**The lattice parameter a of GeTe (R3m) as a function of pressure**

We look for the pressure that brings the lattice parameter a of GeTe (R3m) to 4.21 Å, to within 0.01 Å, calculating with PBE in VASP 6.6.1. Calculations were possible only at 0, 1, 2 and 4 GPa.

At 0 GPa, the first calculation gives 4.23 Å.

The value so far is too high. Since pressure usually shortens the lattice parameters, the next setting should lie on the side that corrects this, so we try 1 GPa, which gives 4.20 Å.

The result at 1 GPa, 4.20 Å, is close enough to 4.21 Å, and the search ends after two runs.